We looked for the share of Ti replaced by Nb at which the density of states near the Fermi level of TiMnP2 (P-3m1) comes to 0.66 states/eV per atom, give or take 0.01 states/eV per atom. All runs were done with PBE in the unnamed code. We only have calculations at 0, 33.3, 66.7 and 100 %, so those are the settings to choose from.

A first calculation at 0 % comes out at 0.72 states/eV per atom. An extreme setting was tried first. The value there is too high. Only one direction is left open. Setting 66.7 % is run next. It yields 0.66 states/eV per atom. This is close enough to the target of 0.66 states/eV per atom, and the search ends after two runs.